We look for the biaxial strain in the (100) plane that brings the effective electron mass of NaTi2BiO6 (C2/m) to 1.70 mₑ, with a tolerance of 0.01 mₑ. The calculations use PBE as implemented in VASP 6.6.1. Runs are only possible at the following settings: -2, -1, 0, +1 and +2 %.

A first calculation at -1 % yields 1.62 mₑ. This is too low, and a single run does not show which way to go, so a second run follows at -2 %. It gives 1.58 mₑ.

A linear estimate through the two most recent results points to about +1.0 %. At +1 %, the nearest setting available, we get 1.68 mₑ. A linear estimate from the last two results puts the target near +1.6 %. We therefore run at +2 %, the closest available setting, and obtain 1.70 mₑ. With the result inside the tolerance around the target of 1.70 mₑ, the search is complete.

Here are all of the runs from this part, in the order in which they were made.

| strain (%) | electron mass (mₑ) |
|---|---|
| -1 | 1.62 |
| -2 | 1.58 |
| 1 | 1.68 |
| 2 | 1.70 |